Which of 9 crystals that contain indium has an effective electron mass of 0.076 mₑ, within 0.010 mₑ? Candidates are calculated one after another with LDA in SIESTA. The calculations were based on structures previously relaxed with PBEsol. Earlier calculations give the following values of band gap for the candidates.

```
candidate          band gap (eV)
GaInO3 (C2/m)                1.5
Al2GaIn2N5 (Imm2)            1.2
Y2AlInN4 (P3m1)              1.2
AlIn3Cu4O8 (P2/m)            0.6
ScZnInO4 (R3m)               1.9
GaIn2P3 (P3m1)               0.5
Ga3InO6 (R3)                 2.1
InB3N4 (P-43m)               3.4
Sc3In5N8 (P-42m)             1.3
```

Among crystals that contain indium, a larger band gap has mostly been found together with a larger effective electron mass in earlier calculations, and the search is guided accordingly.

An effective electron mass of 0.858 mₑ is obtained for InB3N4, the first candidate. This is too high, so a crystal with a smaller band gap is taken next: AlIn3Cu4O8, with 0.6 eV. It gives 0.474 mₑ. Since the value is too high, GaIn2P3 is calculated next for its smaller band gap of 0.5 eV. The result is 0.069 mₑ. The search among the crystals ends here, since this one fulfils the condition.